Screening crystals of space group R-3c for a crystal with a given band gap

Suppose we need a crystal with a band gap of 2.1 eV, within 0.2 eV, from a set of 9 crystals of space group R-3c. Calculations with LDA in SIESTA 5.4.2 are done for one candidate after another. For each candidate the mean nearest-neighbour distance is already known from earlier calculations. These values are collected below.

| candidate | mean nearest-neighbour distance (Å) |
|---|---|
| Ti2O3 | 1.9793 |
| InFeO3 | 1.9468 |
| Zr3O | 2.2363 |
| Al5Co | 2.6463 |
| Y2O3 | 2.2099 |
| SO3 | 1.6832 |
| AlInSe3 | 2.5415 |
| ZnCO3 | 1.4456 |
| AlInS3 | 2.4004 |

In earlier results for crystals of space group R-3c, the mean nearest-neighbour distance and the band gap mostly move in opposite directions, those with a larger mean nearest-neighbour distance having a smaller band gap. We follow this trend in choosing.

1. Starting with ZnCO3, we obtain 3.8 eV.
2. Being above the target, this points to a larger mean nearest-neighbour distance, so we try InFeO3 at 1.9468 Å. It yields 0.0 eV.
3. Following a straight line through the previous two results leads to a mean nearest-neighbour distance of about 1.6698 Å, so the next candidate is SO3, at 1.6832 Å. It gives 1.7 eV.

A search of this kind can end without a result, and this one did. The rule that steered the search, together with the values already obtained, places the wanted mean nearest-neighbour distance between 1.4456 Å and 1.6832 Å. None of the remaining candidates lies in that interval, and the closest result, 1.7 eV, belonged to SO3.